Finding a target formation energy among crystals that contain hafnium

Goal: pick, from 12 crystals that contain hafnium, a crystal with a formation energy of -0.6242 eV/atom within 0.1000 eV/atom. The formation energy comes from PBEsol runs in VASP 6.6.1, one candidate at a time. Earlier calculations give the volume per atom of each candidate, as listed below.

```
candidate,volume per atom (Å³)
HfNiSi2 (Pmn2_1),13.790
SrZrHfPbO6 (F-43m),13.987
HfWSi (Pnma),16.204
HfTi2CN2 (C2/m),10.293
Hf3CN2 (C2/m),11.624
Hf2SiSnO8 (Immm),11.145
Y4HfTi3O14 (R-3m),11.840
ZrHfPb3O7 (I4mm),14.973
BaHfFe2O6 (R3),12.074
HfCuSn (P6_3/mmc),17.748
Hf2SiSnO8 (P-1),11.081
LuZrHf2 (P-6m2),22.864
```

Earlier results for crystals that contain hafnium show that a larger volume per atom mostly goes with a higher formation energy. This guides the choice of the next candidate.

1. Starting with Y4HfTi3O14, we obtain -3.5201 eV/atom.
2. The result falls short of the target. We move to a larger volume per atom and take HfCuSn (17.748 Å³), which yields -0.3255 eV/atom.
3. A straight line through the last two results puts the target at a volume per atom of about 17.196 Å³. The closest remaining candidate is HfWSi, at 16.204 Å³, and it gives -0.6741 eV/atom.

That value meets the target, which identifies this crystal and ends the search.